The aim is to find, among 15 crystals of three elements, a crystal whose effective electron mass is 0.215 mₑ within 0.020 mₑ. Each candidate is calculated in turn with PBE+D3(BJ) in SIESTA. The table below gives the minimum direct gap of each candidate. All values come from earlier calculations.

```
candidate  structure  minimum direct gap (eV)
BaLiP          P-62m                     0.72
NaPF4           Cmcm                     3.70
ZnCd3Cl8        C2/m                     3.80
MgZn6O7         Imm2                     1.10
KAgO          I4/mmm                     1.61
CaPbF4          R-3m                     4.94
CaMg3H8         Immm                     3.37
MgZn7O8           Cm                     1.21
In4Se3S           Cm                     0.33
MgZn2O3        I-4m2                     1.59
RbK5Br6         C2/m                     4.51
Mg7ZnO8         P2/m                     3.77
CaSnO3           R-3                     3.04
Sn4Se3S5        P3m1                     0.82
Al4As3P           Pm                     1.75
```

Earlier results for crystals of three elements show that those with a larger minimum direct gap mostly have a larger effective electron mass. This guides the choice among the candidates.

The first candidate is Al4As3P, with an effective electron mass of 0.295 mₑ. Since the value is too high, MgZn7O8 is taken next for its smaller minimum direct gap of 1.21 eV. The result is 0.191 mₑ. The result is below the target. A larger minimum direct gap is chosen next: MgZn2O3, with 1.59 eV, which gives 0.229 mₑ. This value is within the tolerance. The search ends with this crystal, after three runs.